### Search for the biaxial strain in the (0001) plane that gives CdZnS2 (P3m1) a target strain normal to the plane

The search concerns CdZnS2 (P3m1): which biaxial strain in the (0001) plane gives a strain normal to the plane of −1.483 %, within 0.200 %? It is carried out with LDA in SIESTA. Calculations are possible at -2, -1, +1 and +2 % and at no other setting.

The first run is made at +1 %. Result: −0.808 %. The value so far is too high. Since a crystal that is stretched in a plane usually gets thinner across it, +2 % was run next. It gave −1.618 %. The target is reached within the tolerance, and the search is stopped.